Choice of a crystal among crystals of space group C2/m by band gap

The task is to find, among 9 crystals of space group C2/m, one with a band gap of 2.2 eV within 0.1 eV. Candidates are calculated one by one with optPBE-vdW in VASP.

From earlier calculations, the candidates have the following values of mean nearest-neighbour distance:

| candidate | mean nearest-neighbour distance (Å) |
|---|---|
| IrGe | 2.532 |
| LaInAu2O4 | 2.106 |
| LaAlAu2O4 | 2.022 |
| C11F7 | 1.346 |
| YCO | 1.923 |
| ZrSnO4 | 2.017 |
| ZnCd2C3N6 | 1.513 |
| LaGaAu2O4 | 2.053 |
| ScIn2Cu3O6 | 1.942 |

Earlier results for crystals of space group C2/m show that those with a larger mean nearest-neighbour distance mostly have a smaller band gap. This guides the choice among the candidates.

First comes ScIn2Cu3O6. Its band gap is 1.0 eV. Since the value lies below the target, C11F7 is chosen next for its smaller mean nearest-neighbour distance of 1.346 Å. It yields 2.1 eV. This is the crystal that was looked for, and the search stops here.